The lattice parameter a of GaP (R-3m) should come to 6.171 Å, within 0.100 Å. Calculations in the unnamed plane-wave code with r2SCAN show at which share of P replaced by N this happens. Runs are possible only at 0, 16.7, 66.7, 83.3 and 100 %.

Starting at 16.7 %, the calculation returns 6.449 Å.

That is too high. One run does not show which way to go, so a second run follows at 0 %. It gives 6.653 Å.

The result moves further from the target, so we switch to the other side and run at 83.3 %. It yields 5.670 Å.

The target lies between the results at 16.7 % and 83.3 %, so the next run uses 66.7 %, between the two. It gives 5.858 Å.

The search ends without a match. The target of 6.171 Å lies between the results for 16.7 % and 66.7 %, two neighbouring settings, yet both miss by more than the tolerance. 16.7 % comes closest and gives 6.449 Å. Linear interpolation puts the target at about 40 %.